Among 8 films that contain sodium, we look for a band gap of 4.839 eV within 0.200 eV, computing each candidate with LDA in GPAW. The table below lists the mean nearest-neighbour distance of each candidate from earlier calculations.

```
candidate        crystal structure                    film  mean nearest-neighbour distance (Å)
Na3Bi(0001)               P6_3/mmc                   9.6 Å                                3.073
Na3Pb2(010)                   Cmmm                  10.6 Å                                3.188
Na2AlSi2Sn(100)                  –  8 Å, Sn at the surface                                2.688
NaLaO2(11-20)                 R-3m                   7.2 Å                                2.248
NaAlSi(100)                 P4/nmm                   4.1 Å                                2.563
NaYF4(11-20)                  R-3m                   7.7 Å                                2.158
NaCNO(11-20)                   R3m                   3.5 Å                                1.443
Na2ZnAlSi2(100)                  –  8 Å, Zn at the surface                                2.640
```

Among films that contain sodium, a larger mean nearest-neighbour distance has mostly gone together with a smaller band gap in earlier results, and the search makes use of this.

We begin with Na2AlSi2Sn(100) and find 0.000 eV.

Since the result is too low, we go to a smaller mean nearest-neighbour distance: NaCNO(11-20), at 1.443 Å, gives 4.948 eV.

That is within the tolerance, so the search has found its crystal.